Candidate search for a given longitudinal speed of sound among crystals that contain molybdenum

Search among 12 crystals that contain molybdenum for a longitudinal speed of sound of 7.8 km/s, within 0.1 km/s. Method: SevenNet-0 in SevenNet, one candidate per run. Previously calculated volumes per atom of the candidates are as follows.

```
candidate            volume per atom (Å³)
Nb2Mn3Mo (R-3m)                    14.460
TiNiWMo (F-43m)                    14.627
CrMoN2 (Pmm2)                       9.443
Ta2Nb2WMoP6 (Amm2)                 15.449
WMo3N4 (P-6m2)                     10.249
TiRu2MoSi2 (Pmc2_1)                14.347
TaW2Mo (P2/m)                      16.609
AlRu2Mo (P4/mmm)                   14.278
ZrHfWMo3 (R3m)                     18.409
ZrW2MoN4 (P2/m)                    10.603
W2MoSi6 (Immm)                     13.681
NbRh6Mo (P-6m2)                    14.720
```

Among crystals that contain molybdenum, a larger volume per atom mostly goes with a lower longitudinal speed of sound, according to earlier results. The search uses this.

1. Starting with TaW2Mo, the calculation gives 4.5 km/s.
2. That is too low. Next comes a crystal with a smaller volume per atom: CrMoN2, at 9.443 Å³. It gives 7.8 km/s.

This crystal matches the target of 7.8 km/s. The search ends after two runs.